Using CP2K with PBE, runs at several settings were made to find the share of Zr replaced by Hf at which the formation energy of ZrO2 (P2_1/c) is -3.480 eV/atom, within 0.009 eV/atom. Only the settings 0, 25, 50, 75 and 100 % were available for the runs.

I started with a run at 0 %, which gives -3.434 eV/atom.

Run one used an end setting and came out too high. That leaves settings on one side only. Next is 25 %, which gives -3.480 eV/atom.

This value is sufficiently close to the target, and so no further runs were needed.